Here is how I searched 11 crystals of two elements for a shear modulus of 29 GPa, within 1 GPa. The runs used MEAM in LAMMPS 22 Jul 2025, one candidate at a time. From earlier calculations, the candidates have the following mean nearest-neighbour distances.

```
candidate  structure  mean nearest-neighbour distance (Å)
MnNi4         I4/mmm                               2.4934
CoPt            C2/m                               2.6230
Co3Pd          P-3m1                               2.5289
CoNi4           C2/m                               2.4901
Fe3Ni          Fm-3m                               2.4743
ZrAg          P4/nmm                               2.9122
CrNi3          P-6m2                               2.5009
V4Pd5         I4/mmm                               2.7014
Fe7Ni2         P-31m                               2.5333
MnFe7           P2/m                               2.4760
MnFe3           Cmmm                               2.4804
```

I chose by mean nearest-neighbour distance. In earlier results for crystals of two elements, crystals with a larger mean nearest-neighbour distance mostly have a lower shear modulus.

The first candidate was CoNi4. Its shear modulus came out at 93 GPa. That is too high, so I picked a crystal with a larger mean nearest-neighbour distance: ZrAg, at 2.9122 Å. It gave 29 GPa. That matches 29 GPa within the tolerance. This is the one. It took two runs.